At which pressure does the mean nearest-neighbour distance of KTaO3 (cubic perovskite) reach 2.1183 Å, within 0.0009 Å? We answer this with LDA calculations in GPAW 26.7.0. Keep in mind that runs are possible only at 0, 2, 4 and 6 GPa.

Our first calculation is at 0 GPa. It gives 2.1366 Å.

The current value is too high, and since pressure usually brings the atoms closer together, we choose 2 GPa for the next run. It yields 2.1303 Å.

Drawing a straight line through the last two points, we expect the target at about 5.8 GPa. At 6 GPa, the nearest setting we can use, the result is 2.1183 Å.

That is within the tolerance, and the search ends here.